## Search for a target band gap among crystals of space group P-4m2

The band gap of 12 crystals of space group P-4m2 is calculated one candidate at a time, with HSE06 in PySCF, until one comes within 0.1 eV of 1.6 eV. The structures used here had been relaxed previously with a separate method, PBE. The following table gives the known mean atomic mass of every candidate.

```
candidate,mean atomic mass (u)
AlInBi2,139.9
Zn2TeSe,84.3
B2SbAs,54.6
Ga2BiAs,105.8
GaInSb2,107.0
AlInP2,50.9
HgZnTe2,130.3
ZnSnP2,61.5
Hg2SeS,128.1
AlBN2,16.5
Si7Ge,33.7
Si3Ge,39.2
```

In selecting candidates, use was made of the observation that crystals of space group P-4m2 with a higher mean atomic mass mostly have a smaller band gap, according to earlier results.

The search begins with ZnSnP2, which gives 1.2 eV. To raise the result, a candidate with a lower mean atomic mass is selected: AlInP2 (50.9 u), giving 2.4 eV. A linear estimate from the last two results places the target near a mean atomic mass of 58.0 u. The closest remaining candidate is B2SbAs (54.6 u), which gives 1.5 eV. As the result lies within the tolerance, the search ended with this crystal.